The goal is to find which of 12 films with (110) faces has an electron affinity of 2.548 eV, within 0.100 eV. The electron affinity is calculated with PBE in GPAW, one candidate at a time. The crystal structures had been relaxed with PBEsol before these calculations.

For each candidate, the band gap is already known from earlier work. The table shows these values.

| candidate | crystal structure | film | band gap (eV) |
|---|---|---|---|
| Pb5TeSe4(110) | C2/m | 8.2 Å | 1.01 |
| Mg2ZnSnO4(110) | – | 8 Å, Sn at the surface | 1.91 |
| BaSrS2(110) | – | 8 Å, Ba at the surface | 2.09 |
| Pb2SeS(110) | P4/mmm | 9.0 Å | 0.69 |
| PbS(110) | rock salt | 12.5 Å | 1.01 |
| SiSn(110) | zinc blende | 6.4 Å, H-capped | 1.47 |
| CsI(110) | CsCl type | 9.6 Å | 3.40 |
| BeSnP2(110) | I-42d | 9.5 Å | 0.46 |
| HgTe(110) | zinc blende | 6.9 Å | 0.81 |
| InAs(110) | zinc blende | 8.6 Å | 0.88 |
| Li2GeO3(110) | Cmc2_1 | 9.5 Å | 3.57 |
| NaCl(110) | rock salt | 21.8 Å | 4.42 |

The choice of candidate follows earlier results. For films with (110) faces, the electron affinity mostly falls as the band gap rises.

The first crystal to be calculated is InAs(110). It gives 4.011 eV. The last result is above the target. So I looked for a larger band gap. BaSrS2(110) has a band gap of 2.09 eV and gives 1.438 eV. A straight line through the last two results puts the target at a band gap of about 1.57 eV. Of the remaining candidates, SiSn(110) comes nearest, with 1.47 eV. It gives 3.230 eV. Following a linear estimate, the target should lie at a band gap of about 1.71 eV. No remaining crystal is closer to this than Mg2ZnSnO4(110), at 1.91 eV. Its result is 2.573 eV. The result lies within the tolerance. This crystal is the answer, found after four runs.